**Screening crystals that contain germanium by density**

Of 12 crystals that contain germanium, we looked for one with a density of 10.4 g/cm³ to within 0.4 g/cm³, calculating the density with r2SCAN in GPAW for one candidate at a time.

The mean atomic mass was already known for each candidate and is listed below.

| candidate | structure | mean atomic mass (u) |
|---|---|---|
| TiNiGePb | Pmn2_1 | 96.60 |
| PtGe2 | Pnnm | 113.45 |
| AlCo2SiGe2 | P-4m2 | 53.03 |
| Ta6SiGe | Pm-3 | 148.30 |
| SiGe | P-3m1 | 50.36 |
| Si5GeSn2 | Cmm2 | 56.31 |
| Si5Ge3 | Cm | 44.79 |
| ZnCu2GeTe4 | I-42m | 96.94 |
| FeCo2Ge | Heusler | 61.59 |
| Pt6Si2Ge | P-6 | 144.36 |
| SrRh2Ge2 | I4/mmm | 87.74 |
| Ge3C2 | Imm2 | 48.38 |

The choice was guided by earlier results for crystals that contain germanium: a higher mean atomic mass mostly went with a higher density.

We started with Ta6SiGe, which gave 14.6 g/cm³.

The result was above the target, so PtGe2 came next, at a lower mean atomic mass of 113.45 u. It gave 10.6 g/cm³.

This was the crystal the search had been looking for, found after two runs.